### The share of Bi replaced by Sb at which BiBrO (P4/nmm) attains a prescribed band gap

The question is at which share of Bi replaced by Sb the band gap of BiBrO (P4/nmm) reaches 2.165 eV, within 0.030 eV. It is answered by calculations with PBE+D3(BJ) in VASP 6.6.1. At settings other than 0, 25, 50, 75 and 100 %, no runs could be done.

The search begins at 25 %, where the result is 1.672 eV.
Being too low, the result calls for a change of setting whose direction is not yet known. The run at 75 % gives 1.564 eV.
The result moved away from the target. A run on the other side, at 0 %, yields 2.167 eV.
The result therefore agrees with the target of 2.165 eV within the tolerance, and no further run is needed.
The interpolated setting for exactly 2.165 eV is about 0.1 %.